Of 8 crystals of two elements, we looked for one with a maximum atomic spin moment of 1.32 μB to within 0.09 μB, calculating the maximum atomic spin moment with optB86b-vdW in VASP 6.6.1 for one candidate at a time. The geometries used here came from an earlier relaxation with PBEsol. The density of states near the Fermi level of each candidate was known from earlier calculations:

```
candidate   structure  DOS within 0.2 eV of the Fermi level (states/eV per atom)
NiRh             R-3m                                                      1.854
Cr2Se3            R-3                                                      0.209
MnAu2          I4/mmm                                                      0.328
FePd             C2/m                                                      0.670
Ni2Pt            Immm                                                      1.508
FeNi             C2/m                                                      0.940
Ni3Pt      Cu3Au type                                                      1.642
FeCo3            R-3m                                                      1.152
```

Among crystals of two elements, earlier results had shown that the maximum atomic spin moment was mostly smaller where the density of states near the Fermi level was higher. We used this to pick candidates.

The search began with FeCo3, at 2.22 μB. Too high: the next choice was Ni3Pt, whose density of states near the Fermi level was higher at 1.642 states/eV per atom. The result was 0.66 μB. A straight line through the last two results put the target at a density of states near the Fermi level of about 1.435 states/eV per atom. Of those left, Ni2Pt came nearest, at 1.508 states/eV per atom, and gave 0.67 μB. The results from three runs and the search rule narrowed the density of states near the Fermi level of the wanted crystal to between 1.152 states/eV per atom and 1.508 states/eV per atom. No untried candidate fell inside those bounds, so the search ended without a find. The closest value obtained was 0.67 μB, for Ni2Pt.